## Selecting from crystals of space group P2_1 by minimum direct gap

For 14 crystals of space group P2_1, the question is which one has a minimum direct gap of 6.12 eV, give or take 0.20 eV. The minimum direct gap of each candidate is calculated in turn with r2SCAN in the unnamed plane-wave code.

For each candidate, the mean nearest-neighbour distance is already known from earlier calculations:

```
candidate  mean nearest-neighbour distance (Å)
NbAlO4                                  1.9001
CsPH2O4                                 1.4587
HfSiN2O                                 1.7383
AlGaIn2N4                               1.9616
YTaO4                                   2.0339
YNbO4                                   2.0132
Ru4Si3Ge                                2.3941
ZnTeH4N2                                1.3547
SiSn                                    2.5440
ZrSiN2O                                 1.7435
HfSiO4                                  1.7196
ZnH4SeN2                                1.3321
TiSiO4                                  1.6478
GeSn                                    2.5870
```

Guided by earlier results for crystals of space group P2_1, the search assumes that a larger mean nearest-neighbour distance mostly means a smaller minimum direct gap.

A first calculation for YTaO4 yields a minimum direct gap of 3.83 eV.

That is too low, so a crystal with a smaller mean nearest-neighbour distance comes next: CsPH2O4, with 1.4587 Å. It gives 6.06 eV.

With this result, the search has found its crystal.